Among 9 crystals of space group Fm-3m that contain nitrogen, a crystal is sought with an elastic constant C12 of 42.49 GPa, within a tolerance of 2.00 GPa. The elastic constant C12 of each candidate is calculated in turn with PET-OMat-S, using UPET. The candidates, together with their formation energies from earlier calculations, are listed below.

```json
[
  {"candidate": "Mn8N", "formation energy (eV/atom)": -0.16},
  {"candidate": "Ca6SnBiN2", "formation energy (eV/atom)": -0.94},
  {"candidate": "Sc6Al2CN", "formation energy (eV/atom)": -0.87},
  {"candidate": "Cu6Br3N", "formation energy (eV/atom)": 0.20},
  {"candidate": "Lu2Sc6CN", "formation energy (eV/atom)": -0.35},
  {"candidate": "Y2Sc6CN", "formation energy (eV/atom)": -0.33},
  {"candidate": "Ca6BiSbN2", "formation energy (eV/atom)": -1.07},
  {"candidate": "Ca6PbBiN2", "formation energy (eV/atom)": -0.91},
  {"candidate": "Sc6Cr2CN", "formation energy (eV/atom)": -0.33}
]
```

In earlier results for crystals of space group Fm-3m that contain nitrogen, the formation energy and the elastic constant C12 mostly rise together, those with a higher formation energy having a higher elastic constant C12. This serves as a guide to the choice. For Lu2Sc6CN, the first candidate, the calculation yields 63.14 GPa. To lower the result, the search moves to a lower formation energy, selecting Sc6Al2CN (-0.87 eV/atom). The value obtained is 42.90 GPa. This identifies the crystal sought, and the search concludes after two runs.